Which of 10 crystals that contain magnesium gives a mean nearest-neighbour distance of 1.9027 Å? We accept results within 0.0400 Å. Calculations use PBE in the unnamed plane-wave code, one candidate at a time.

The table below gives the known mean atomic mass of each candidate.

| candidate | structure | mean atomic mass (u) |
|---|---|---|
| MgIn3 | R-3m | 92.19 |
| Mg2TaAlO6 | Fm-3m | 35.25 |
| CaMgGeSe3 | P-6 | 62.32 |
| Mg5ZnSe6 | R3 | 55.06 |
| Mg2ZnCdO4 | R3m | 36.30 |
| CaMg2HgSe4 | R3m | 75.65 |
| Mg4GaNi5 | P4/m | 46.04 |
| Mg2ZnGeO4 | R3m | 31.33 |
| MgTiO3 | R-3 | 24.03 |
| MgBe3O4 | I-42m | 14.42 |

The choice is guided by earlier results for crystals that contain magnesium. They show that a higher mean atomic mass mostly comes with a larger mean nearest-neighbour distance. For Mg4GaNi5, the first candidate, we get 2.5540 Å. Above target. The next choice is MgBe3O4, with a lower mean atomic mass of 14.42 u. Its result is 1.7083 Å. A straight line through the last two results puts the target at a mean atomic mass of about 21.69 u. Of the remaining candidates, MgTiO3 comes nearest (24.03 u). It gives 1.9108 Å. This crystal meets the target of 1.9027 Å within the tolerance. We stop here, after three runs.